For Ge4SN4O (Cm), the volume per atom depends on the strain along [010] under uniaxial stress. Runs with LDA in VASP 6.6.1 are used to find where it equals 14.408 Å³, within 0.020 Å³. Calculations can be run only at the settings -2, -1, 0, +1 and +2 %.

The first run, at 0 %, gives 14.244 Å³. At this stage the value is too low. Because stretching a crystal usually gives it more volume, the search moves to +1 %. The result is 14.325 Å³. By a linear estimate, the target lies at about +2.0 %. The closest setting we can use is +2 %, which gives 14.404 Å³. The tolerance is satisfied. The search therefore ends.